From 14 crystals of four elements, a crystal with a formation energy of −2.3510 eV/atom, within 0.1000 eV/atom, was sought. Each candidate was calculated individually with revTPSS in VASP 6.6.1.

Values of the mean nearest-neighbour distance from earlier calculations are given for all candidates in the table that follows.

| candidate | mean nearest-neighbour distance (Å) |
|---|---|
| YScB2S6 (R-3) | 1.99 |
| HfSiSn2O8 (Cmmm) | 1.92 |
| AlGaInAs3 (P3m1) | 2.48 |
| Y2ScAlN4 (P-42m) | 2.06 |
| Pb4TeSeS2 (P2/m) | 3.01 |
| Ca3Ag3As2P (P-62m) | 2.79 |
| Sr2ScNbO6 (I4/m) | 2.14 |
| In4SbAsP2 (Pm) | 2.61 |
| Ca2ZrTiO6 (P4/mmm) | 2.12 |
| ScInB2S6 (R-3) | 1.97 |
| Nb4Fe4Sb3As (P-43m) | 2.52 |
| Ti2Pt2SiGe (P-4m2) | 2.54 |
| TiTaCN (R3m) | 2.16 |
| Mg2NbAlO6 (Fm-3m) | 2.03 |

Earlier results for crystals of four elements showed that those with a larger mean nearest-neighbour distance mostly had a higher formation energy. This guided the choice of candidates.

The search began with YScB2S6, which gave −1.1609 eV/atom.

Since the value exceeded the target, the next candidate had a smaller mean nearest-neighbour distance. This was HfSiSn2O8 (1.92 Å), which gave −2.3202 eV/atom.

This crystal was therefore the one sought, and the search ended.